The question was at which biaxial strain in the (0001) plane NaBiS2 (R-3m) would have a mean nearest-neighbour distance of 2.889 Å, to within 0.002 Å. Calculations with MACE-MPA-0 in MACE were used to answer it. Runs were possible only at the settings 0, +0.75, +1.5 and +2.25 %, so the calculations were limited to these values.

I started at +2.25 %, which gave 2.903 Å.

At this point the value was too high. From physics, stretching a crystal usually moves its atoms apart. Following this, +1.5 % was run next and gave 2.894 Å.

The last two runs, joined by a straight line, pointed to about +1.08 %. Since the nearest available setting was +0.75 %, the run was made there. It gave 2.886 Å.

The search ended without a suitable setting. The target of 2.889 Å lay between the results for +0.75 % and +1.5 %, which are neighbouring settings, but neither result was within the tolerance. The closer one was +0.75 %, with 2.886 Å, and a straight line between the two results reached the target at about +1.03 %.

For reference, the runs from this section were collected in the following table in the order they were made.

```
strain (%)  mean nearest-neighbour distance (Å)
2.25                                      2.903
1.5                                       2.894
0.75                                      2.886
```